To identify a crystal with a mean nearest-neighbour distance of 2.72 Å (tolerance 0.02 Å) among 12 crystals of three elements, candidates were calculated sequentially with PET-OMat-S in UPET 0.3.1.

The mean atomic mass of each candidate is already known and is listed below.

| candidate | mean atomic mass (u) |
|---|---|
| TiNbMo2 (Cmmm) | 83 |
| LaCu3Sn2 (P6/mmm) | 94 |
| Pt6Si2Pb (P-6) | 159 |
| Mn2Al3Co (P4/mmm) | 42 |
| In4Au3Sn (P4mm) | 146 |
| TaCrP8 (C2) | 48 |
| FeNi3S8 (R-3) | 41 |
| Co5CuSn2 (Pmm2) | 74 |
| Ti3CdC (Pm-3m) | 54 |
| CoIr3Sn4 (R3) | 139 |
| YAlSi (Cmcm) | 48 |
| NbCo2Rh (P4/mmm) | 78 |

Earlier results for crystals of three elements show that those with a higher mean atomic mass mostly have a larger mean nearest-neighbour distance. This guides the choice of candidates. Starting with In4Au3Sn, the result is 3.07 Å. Since the value is above the target, TiNbMo2 is chosen next for its lower mean atomic mass of 83 u. It yields 2.72 Å. This crystal is the one sought, and the search ends.